So, for Ag2Ru (antifluorite): which thickness of a film with (111) faces brings its work function to 4.45 eV, to within 0.02 eV? We'll work it out with PBE, using Quantum ESPRESSO. Keep in mind that the choices are 3.6, 7.2, 10.8 and 14.4 Å. We can't do a run at any other setting.

The first run, at 7.2 Å, gives 4.74 eV.
The value is above the target, but one run doesn't tell us which way to move. At 3.6 Å we get 4.45 eV.
That's within the tolerance of the target, so we can stop here.